We want to find the number of layers at which MgCl2 (R-3m) has a minimum direct gap of 5.48 eV, give or take 0.02 eV. To get there, we run LDA in GPAW 26.7.0. The geometries come from an earlier relaxation with PBE+D3(BJ). Keep in mind that the choices are 1, 2, 3 and 4 layers. We can't do a run at any other setting.

Starting at 4 layers, we get 5.38 eV.

Here the first run already used the outermost setting and landed too low. With only one side left to try, we take 3 layers, and the result is 5.48 eV.

This result meets the target within the tolerance, and with two runs made, we're finished.